The question for ZrNi (Cmcm) is at which pressure its lattice parameter c reaches 3.9961 Å, within 0.0060 Å. We answer it with PBEsol calculations in VASP. We can run the calculations at 0, 5, 10 and 15 GPa and at no other settings.

The first run, at 0 GPa, gives 4.0110 Å.

So far the result is too high. We know that pressure usually shortens the lattice parameters, so that points to 5 GPa as the next setting. It gives 3.9823 Å.

Neither 0 GPa nor 5 GPa gets within the tolerance, although the target of 3.9961 Å lies between their results. The closer of the two is 5 GPa (3.9823 Å). Drawing a straight line between them, the target would be reached at roughly 2.6 GPa.